Target: a band gap of 1.747 eV, within 0.100 eV. Candidates: 17 crystals of space group P6_3/mmc. Each is calculated in turn with HSE06 in VASP. The crystal structures had been relaxed with r2SCAN before these calculations.

The table lists the known mean atomic mass of each candidate.

```
candidate  mean atomic mass (u)
CaRuO3                    37.83
NaS                       27.52
In                       114.82
AlCuS2                    38.66
SrInSn                   107.05
ScTlS2                    78.36
MgSe2                     60.75
YN                        51.46
BaPtS3                    85.72
BaRuO3                    57.28
YAl3C3                    29.41
Ni2AuSn3                 111.75
ZnWN2                     69.31
RbNiCl3                   50.10
BaMnO3                    48.05
CuScO2                    35.12
RuPbO3                    71.25
```

Guide for the search: earlier results for crystals of space group P6_3/mmc. In these, the band gap is mostly smaller where the mean atomic mass is higher.

The search starts with NaS. The calculated band gap is 2.409 eV. The value lies above the target. So the next candidate should have a higher mean atomic mass. AlCuS2 is chosen, at 38.66 u. Its result is 2.444 eV. With AlCuS2, the value moved the wrong way. So the mean atomic mass alone does not decide the outcome. Since the value is too high, YN follows. Its mean atomic mass of 51.46 u is higher. The calculation gives 1.710 eV. The condition is fulfilled by this crystal. No further candidates are examined.